The question here is at which pressure the lattice parameter c of Ta5W2C7 (R-3m) reaches 53.2437 Å, within 0.0200 Å, and we answer it with r2SCAN calculations in the unnamed code. Keep in mind, though, that runs are possible at 0, 2.5, 5 and 10 GPa and nowhere in between.

The first run is at 0 GPa, and it comes out at 53.7305 Å. The value so far is too high, and since pressure usually shortens the lattice parameters, the next setting to try is 2.5 GPa, which gives 53.6034 Å. Drawing a straight line through the last two points puts the target near 9.6 GPa, so we go to 10 GPa, the closest available setting, and get 53.2450 Å. That is within the tolerance of the target, so the search stops here.

Putting it all in one place, the table shows the runs from above in the same order as they were carried out.

| pressure (GPa) | c (Å) |
|---|---|
| 0 | 53.7305 |
| 2.5 | 53.6034 |
| 10 | 53.2450 |